# FeCu2Sn (Amm2): pressure required for a target lattice parameter b

The pressure is sought at which FeCu2Sn (Amm2) has a lattice parameter b of 5.42 Å, within 0.01 Å, using calculations with PBE in VASP 6.6.1. No settings other than 0, 2, 4 and 6 GPa were accessible to the calculations.

The first run, at 2 GPa, gives 5.39 Å. It is known that pressure usually shortens the lattice parameters. As the current value is too low, the next run uses 0 GPa and gives 5.42 Å. The result meets the target of 5.42 Å within the tolerance, so the search stops here.